Searching crystals of two elements for a wanted transverse speed of sound

The aim here is to find, among 8 crystals of two elements, one with a transverse speed of sound of 1.2 km/s to within 0.1 km/s. Each candidate is calculated in turn using PBE+D3(BJ) in VASP 6.6.1. Below we list the mean atomic mass, which is already available for all candidates.

| candidate | mean atomic mass (u) |
|---|---|
| TiTe2 (CdI2 type) | 101.0 |
| GaAs (zinc blende) | 72.3 |
| BiSe (P2_1/c) | 144.0 |
| SiO2 (P3_221) | 20.0 |
| MgTe (zinc blende) | 76.0 |
| CaH2 (fluorite) | 14.0 |
| SnS2 (Fd-3m) | 60.9 |
| SnS2 (I-42d) | 60.9 |

Earlier results for crystals of two elements show that those with a higher mean atomic mass mostly have a lower transverse speed of sound, which helps guide the choice here.

First up is GaAs, which gives 2.8 km/s.

With the result above the target, we try BiSe, whose mean atomic mass of 144.0 u is higher. Its result is 1.2 km/s.

That makes it the crystal the search was after, and it ends after two runs.